Biaxial strain in the (0001) plane as a means of setting the mean nearest-neighbour distance of LuYN2 (P-3m1)

At what biaxial strain in the (0001) plane does the mean nearest-neighbour distance of LuYN2 (P-3m1) reach 2.440 Å, within 0.002 Å? We answer this with r2SCAN calculations in VASP 6.6.1. Runs are limited to -1.2, 0, +1.2 and +2.4 %, and no intermediate settings are available.

Starting at 0 %, we obtain 2.409 Å. So far the value is too low. It is known that stretching a crystal usually moves its atoms apart. The search therefore moves to +1.2 %, which gives 2.424 Å. From the last two runs, a linear estimate puts the target at roughly +2.5 %. The run at +2.4 %, the nearest available setting, gives 2.439 Å. With this, the target of 2.440 Å is met within the tolerance, and the search stops here.